Selection of a crystal from crystals of the CdI2 type by its maximum zone-centre phonon frequency without LO shift

Sought: a crystal among 12 crystals of the CdI2 type whose maximum zone-centre phonon frequency without LO shift is 336.97 cm⁻¹, within 8.00 cm⁻¹. The maximum zone-centre phonon frequency without LO shift is obtained with LDA in CP2K 2026.2, for one candidate at a time.

Earlier calculations provide the mean nearest-neighbour distance of every candidate. The values are shown below.

| candidate | mean nearest-neighbour distance (Å) |
|---|---|
| CaSi2 | 2.5680 |
| SiTe2 | 2.7018 |
| Al2Co | 2.4008 |
| NiTe2 | 2.5611 |
| ZrS2 | 2.5280 |
| VSe2 | 2.4446 |
| SnS2 | 2.5571 |
| Al2Ni | 2.4196 |
| Al2Ga | 2.8154 |
| SnTe2 | 3.0130 |
| VS2 | 2.3096 |
| TiTe2 | 2.7288 |

For crystals of the CdI2 type, earlier results indicate that the maximum zone-centre phonon frequency without LO shift mostly falls as the mean nearest-neighbour distance rises. Candidates were therefore chosen on this basis.

First, Al2Co is calculated, giving a maximum zone-centre phonon frequency without LO shift of 356.33 cm⁻¹. Since the value is too high, a candidate with a larger mean nearest-neighbour distance is chosen. VSe2 (2.4446 Å) gives 364.93 cm⁻¹. The result for VSe2 does not follow the rule of thumb and lies further from the target. Other factors besides the mean nearest-neighbour distance evidently play a part. The search continues. A crystal with a larger mean nearest-neighbour distance is required, as the last value is too high. ZrS2, whose mean nearest-neighbour distance is 2.5280 Å, yields 333.70 cm⁻¹. The target 336.97 cm⁻¹ is thereby met, so this crystal was taken as the one looked for.